Target: band gap of 1.062 eV, tolerance 0.070 eV, among 13 crystals that contain tellurium. Band gap is computed per candidate, using mBJ in VASP 6.6.1. Geometry came from a prior r2SCAN relaxation.

Mean atomic mass, already available, per candidate:

| candidate | structure | mean atomic mass (u) |
|---|---|---|
| Cs4TeSe5 | Cm | 105 |
| Al2TeSe4 | I4/m | 71 |
| HfTeH2O6 | R-3 | 40 |
| Mg2PbTe2Se | Imm2 | 98 |
| Ge2PbTe2Se | Cm | 114 |
| Zn2Hg3Te5 | Imm2 | 137 |
| MgCd2Te3 | P3m1 | 105 |
| Cd5TeSe4 | I-4m2 | 101 |
| Ge2Sb2Te3Se2 | Cm | 103 |
| Zn4TeSe2S | Amm2 | 72 |
| In2TeS | Fmmm | 97 |
| Cu2HgSnTe4 | Fmm2 | 120 |
| PbTe | NiAs type | 167 |

Among crystals that contain tellurium, earlier results link a higher mean atomic mass to a smaller band gap in most cases. The search uses this to pick the next candidate.

1. Ge2Sb2Te3Se2 is run first and gives 0.171 eV.
2. Result too low. Next candidate Zn4TeSe2S, mean atomic mass 72 u, lower than before. Result 1.978 eV.
3. Straight-line estimate for mean atomic mass: 88 u. Of the remaining crystals, In2TeS (97 u) comes closest. Result 0.386 eV.

Search closed without a match. From the results so far and the selection rule, the wanted crystal should have a mean atomic mass between 72 u and 97 u, but none of the untried candidates falls in that range. Closest result: 0.386 eV for In2TeS.